We search 11 crystals that contain iodine for a volume per atom of 23.337 Å³, with a tolerance of 0.700 Å³. Candidates are calculated one by one using PET-MAD-S 1.6 in UPET.

The following table gives the known mean atomic mass for each candidate.

```
candidate             mean atomic mass (u)
Cs2SnI6 (Fm-3m)                      127.3
Cs2CuBiI6 (P4/mmm)                   130.0
ZnAl2P2I2 (C2)                        62.2
CsSr2AsI2 (P-6m2)                    106.1
Cs2Pb2IBr2Cl3 (Pmm2)                 107.3
SnSb2P2I2 (R3m)                       96.9
CsRbSI3Br3 (R3m)                      96.8
KI (Cmcm)                             83.0
Ge4P2IBr (Cm)                         69.9
Cs3RbLi2In2I12 (R3m)                 112.5
Ag6TeSI2 (C2)                        106.1
```

Earlier results for crystals that contain iodine show that those with a higher mean atomic mass mostly have a larger volume per atom. This guides the choice of the next candidate.

First we calculate Cs2SnI6: the volume per atom is 44.926 Å³. We need a lower value and therefore a lower mean atomic mass. The next candidate, Ge4P2IBr (69.9 u), yields 23.592 Å³. The search ends with this crystal, which meets the target after two runs.